Which of 12 crystals of space group P-4m2 that contain sulfur has a transverse speed of sound of 1.7 km/s, within 0.1 km/s? The transverse speed of sound is calculated for one candidate at a time, with PBE in VASP 6.6.1. The mean atomic mass of each candidate is already known and is listed below.

| candidate | mean atomic mass (u) |
|---|---|
| NaLi2AgS2 | 34.81 |
| CdHgTeS | 118.16 |
| Cd2TeS | 96.12 |
| ZnHgTeS | 106.41 |
| Mg2SeS | 39.91 |
| ZnBeS2 | 34.63 |
| Zn4TeSeS2 | 66.53 |
| Cd2SeS | 83.96 |
| Zn2SeS | 60.45 |
| CdZnS2 | 60.48 |
| Zn2SO | 44.70 |
| Mg4Te3S | 64.01 |

Earlier results for crystals of space group P-4m2 that contain sulfur show that those with a higher mean atomic mass mostly have a lower transverse speed of sound. This was used to guide the choice of candidates.

The calculation for the first candidate, Mg4Te3S, yields 2.0 km/s.

Since the value is too high, a candidate with a higher mean atomic mass is chosen. Cd2SeS (83.96 u) gives 1.8 km/s.

The target of 1.7 km/s is matched within the tolerance by this crystal, and the search was closed after two runs.